At which biaxial strain in the (001) plane does the strain normal to the plane of BaSrZr2O6 (P4/mmm) reach -0.3 %, within 0.1 %? We answer this with rigid-ion Morse calculations in LAMMPS 22 Jul 2025. Only the settings -1.5, -0.75, +0.75 and +1.5 % are available for runs.

A first run at -1.5 % gives 0.6 %. The current value is too high. Since a crystal that is stretched in a plane usually gets thinner across it, we choose -0.75 %, and the result is 0.3 %. Draw a straight line through the last two results: it hits the target near +0.75 %. The nearest setting we can use is +0.75 %, and it gives -0.3 %. That is close enough to the target of -0.3 %, and we are done after three runs.

The following table summarises each run in the order of calculation.

```
strain (%),normal strain (%)
-1.5,0.6
-0.75,0.3
0.75,-0.3
```